**Screening point defects in crystals that contain nitrogen by maximum gap near the Fermi level**

Which of these 11 point defects in crystals that contain nitrogen reaches a maximum gap near the Fermi level of 2.22 eV? A miss of up to 0.09 eV is allowed. We compute the maximum gap near the Fermi level of one candidate after another, using LDA in SIESTA 5.4.2. The table shows the distance to the site's neighbours for every candidate, taken from earlier calculations.

```json
[
  {"candidate": "Si3N4", "crystal structure": "P6_3/m", "defect": "12.5% C", "mean distance to neighbours (Å)": 1.83},
  {"candidate": "ZnSiN2", "crystal structure": "R3m", "defect": "14.3% B", "mean distance to neighbours (Å)": 1.44},
  {"candidate": "GaIn3N4", "crystal structure": "P-43m", "defect": "Mg-doped, cell of 32 atoms", "mean distance to neighbours (Å)": 2.09},
  {"candidate": "SiGeN2O", "crystal structure": "P2_1", "defect": "16.7% B", "mean distance to neighbours (Å)": 1.54},
  {"candidate": "AlGa2In2N5", "crystal structure": "Imm2", "defect": "20% C", "mean distance to neighbours (Å)": 2.07},
  {"candidate": "Al2InN3", "crystal structure": "Cmc2_1", "defect": "8.33% O", "mean distance to neighbours (Å)": 1.99},
  {"candidate": "YSc2In2N5", "crystal structure": "R-3m", "defect": "6.67% C", "mean distance to neighbours (Å)": 2.34},
  {"candidate": "PtN2", "crystal structure": "Pa-3", "defect": "Au-doped, cell of 24 atoms", "mean distance to neighbours (Å)": 2.14},
  {"candidate": "Sc3Al2N5", "crystal structure": "R-3m", "defect": "6.67% O", "mean distance to neighbours (Å)": 2.19},
  {"candidate": "GaAlN2", "crystal structure": "P-4m2", "defect": "25% Ge", "mean distance to neighbours (Å)": 1.93},
  {"candidate": "BN", "crystal structure": "Fmm2", "defect": "O-doped, cell of 24 atoms", "mean distance to neighbours (Å)": 1.48}
]
```

We use a rule from earlier results for point defects in crystals that contain nitrogen. A larger distance to the site's neighbours usually comes with a smaller maximum gap near the Fermi level. This guides the choice. Our first choice is AlGa2In2N5 with 20% C. The calculation gives 0.74 eV. Too low. The next candidate should have a smaller distance to the site's neighbours. We take SiGeN2O with 16.7% B (1.54 Å), which gives 3.73 eV. A straight line through the last two results puts the target at a distance to the site's neighbours of about 1.81 Å. Of the candidates left, Si3N4 with 12.5% C comes nearest, at 1.83 Å, and it gave 2.24 eV. That matches 2.22 eV. The search ends after three runs.